Which of 12 crystals of space group P4/mmm has a bulk modulus of 232.3 GPa, within 7.0 GPa? The bulk modulus is calculated with r2SCAN in VASP, one candidate at a time.

Earlier calculations already give the volume per atom of each candidate:

| candidate | volume per atom (Å³) |
|---|---|
| Mg4SiGe | 21.24 |
| Li2IBr | 23.85 |
| GeSnTe2 | 29.55 |
| NbWC2 | 10.87 |
| Sn2TeS | 28.77 |
| HgCdTe2 | 28.25 |
| YScN2 | 13.17 |
| CuPbPF | 18.85 |
| HgPt | 17.75 |
| CoSiGe | 13.52 |
| HfCrC2 | 10.95 |
| Ti2Pb2O5 | 13.91 |

For crystals of space group P4/mmm, earlier data suggest the volume per atom and the bulk modulus mostly move in opposite directions: a larger volume per atom usually means a lower bulk modulus. This steers the search.

The first candidate is GeSnTe2, with a bulk modulus of 47.3 GPa. The result is below the target. Moving to a smaller volume per atom, we try HgPt (17.75 Å³), which gives 161.9 GPa. Below target. Next is YScN2, chosen for its smaller volume per atom (13.17 Å³), and it gives 185.8 GPa. That is too low, so a crystal with a smaller volume per atom is next: NbWC2, whose volume per atom is 10.87 Å³. It gives 350.6 GPa. Too high, so the next pick has a larger volume per atom. That is HfCrC2, at 10.95 Å³, and it comes out at 229.0 GPa. That matches 232.3 GPa closely enough, so this crystal is the one.